### Screening crystals of two elements for a wanted electronic permittivity

Among 15 crystals of two elements, we search for one with an electronic permittivity of 4.61 within 0.10, calculating each candidate separately with r2SCAN+D4 in the unnamed code.

The band gap of each candidate is known from earlier calculations and is listed in the table below.

```
candidate  structure  band gap (eV)
NaF        rock salt           7.31
AcI3          P6_3/m           3.31
MgSe          P6_3mc           3.38
LiF        rock salt          10.40
AlN         P6_3/mmc           4.10
ZnF2        P4_2/mnm           4.28
SiC         wurtzite           2.64
CaF2            Pnnm           7.62
Li3N          P6/mmm           1.50
SiO2        P4_2/mnm           6.64
SiO2            Pa-3           5.48
BN          wurtzite           5.74
CaCl2           Pnnm           6.06
AgCl       rock salt           1.48
AcCl3         P6_3/m           5.61
```

Earlier results for crystals of two elements show that those with a larger band gap mostly have a lower electronic permittivity. This was used to guide the choice of the next candidate.

The first candidate is AcCl3, and its electronic permittivity comes out as 3.26.

Too low, so a crystal with a smaller band gap is tried: AcI3, at 3.31 eV, which gives 4.57.

This crystal meets the target within the tolerance, which ended the search after two runs.